The target is a minimum direct gap of 4.312 eV for RbCl (CsCl type), to within 0.007 eV. Runs with PBE+D3(BJ) in Quantum ESPRESSO at different values of the thickness of a film with (110) faces are used to locate it. Structural relaxation had been done separately, with PBEsol, prior to the calculations reported here. The available settings for this search are 8.2, 11, 13.7 and 16.5 Å, so the answer has to be taken from these alone.

The initial setting is 16.5 Å, and it gives 4.354 eV.

With the first run at the extreme setting and its value too high, there is no room to move outward. The search proceeds with 11 Å and obtains 4.312 eV. That meets the target: at 11 Å, the value is 4.312 eV.